### Search among tungsten vacancies for a specified defect formation energy

This section searches 11 tungsten vacancies for one with a defect formation energy of 6.45 eV within 0.10 eV. Each candidate's defect formation energy is calculated in turn with PBE+D3(BJ), using VASP. Earlier calculations give the following values of outward shift of the neighbours for the candidates.

\begin{tabular}{lrrr}
\hline
candidate & crystal structure & defect & mean outward shift of neighbours (Å) \\
\hline
WMoSe4 & P-6m2 & W vacancy, cell of 23 atoms & -0.04 \\
W3MoTe4Se4 & Cm & W vacancy (next to 5 Se and 1 Te), cell of 23 atoms & -0.01 \\
TaW3S8 & Pmm2 & W vacancy (site 2 of 3), cell of 23 atoms & 0.02 \\
NbW3S8 & Pmm2 & W vacancy (site 2 of 3), cell of 23 atoms & 0.05 \\
W3MoSe4S4 & Pmm2 & W vacancy (site 1 of 3), cell of 23 atoms & 0.02 \\
TiWTe2S2 & P-6m2 & W vacancy, cell of 23 atoms & 0.03 \\
WMoSeS3 & P3m1 & W vacancy, cell of 23 atoms & 0.01 \\
NbWSe2S2 & P3m1 & W vacancy, cell of 23 atoms & 0.01 \\
TaWS4 & P-6m2 & W vacancy, cell of 23 atoms & 0.04 \\
TaW3Se8 & Pmm2 & W vacancy (site 3 of 3), cell of 23 atoms & 0.02 \\
WMoTeSe3 & Imm2 & W vacancy (next to 2 Se and 4 Te), cell of 23 atoms & -0.10 \\
\hline
\end{tabular}

The choice is guided by earlier results for tungsten vacancies, in which a larger outward shift of the neighbours usually accompanies a higher defect formation energy. The W vacancy in WMoTeSe3 is taken first, and its defect formation energy is 3.01 eV. The value falls short of the target, so the next candidate should have a larger outward shift of the neighbours. The W vacancy in TaW3S8, at 0.02 Å, gives 6.43 eV. That matches the target of 6.45 eV to within tolerance, so this crystal is the one sought, found after two runs.